For Fe9CoPd2 (P4/mmm), the biaxial strain in the (001) plane is sought at which the volume per atom equals 12.12 Å³ within a tolerance of 0.01 Å³. The calculations are done with EAM in LAMMPS. Runs are possible at -0.75, 0, +0.75 and +1.5 %, and at no intermediate or other setting.

The first run, at 0 %, gives 12.06 Å³. The current value is too low. It is known that stretching a crystal usually gives it more volume, so the search continues with +1.5 %, which yields 12.18 Å³. Taking the last two runs and assuming a straight line, the target is expected near +0.75 %. The nearest possible setting is +0.75 %, and it gives 12.12 Å³. The target is thus met within the tolerance, and the search concludes after three runs.

All of the runs discussed above appear in the following table, in chronological order.

| strain (%) | volume per atom (Å³) |
|---|---|
| 0 | 12.06 |
| 1.5 | 12.18 |
| 0.75 | 12.12 |